Suppose we need the density of TaNbN2 (P-6m2) to be 11.655 g/cm³, within 0.020 g/cm³. We find the strain along [0001] under uniaxial stress that achieves this by calculating with PBE in GPAW at one setting after another. Only a fixed set of settings is available for the runs, namely -2, -1, 0, +1 and +2 %.

A first run at 0 % returns 11.492 g/cm³. The result so far is too low. Since stretching a crystal usually lowers its density, the next setting should lie on the side that corrects this, so we ran -2 %, which gave 11.644 g/cm³. This meets the target within the tolerance, and the search stops here. All together, two runs were made.